### Screening crystals that contain germanium for a target minimum direct gap

Question: which of 10 crystals that contain germanium has a minimum direct gap of 0.627 eV, within 0.100 eV? The minimum direct gap is calculated with SCAN in VASP 6.6.1, one candidate at a time. All crystal structures had been relaxed with another method, r2SCAN, before these runs. The table gives the known mean atomic mass for every candidate.

```
candidate   structure  mean atomic mass (u)
Si3GeO8          P312                    24
Si2GePbO8        P3m1                    39
HfSi3Ge2N8         Pm                    37
TiGeO4          P-4m2                    31
HfGe4SnO8        P2/m                    51
SiGeSnTe6          Cc                   109
Be2GeSnAs4        I-4                    64
Si3Ge4Sn         Pmm2                    62
Si3Ge3SnC          Cm                    54
SiGe             Ama2                    50
```

For crystals that contain germanium, earlier results suggest that the minimum direct gap is mostly smaller where the mean atomic mass is higher, so the choice follows the mean atomic mass. The search starts with Si3Ge3SnC, which gives 0.393 eV. To go up, the next choice is SiGe, whose mean atomic mass of 50 u is lower. It gives 0.661 eV. The result meets the target of 0.627 eV, which ends the search with this crystal.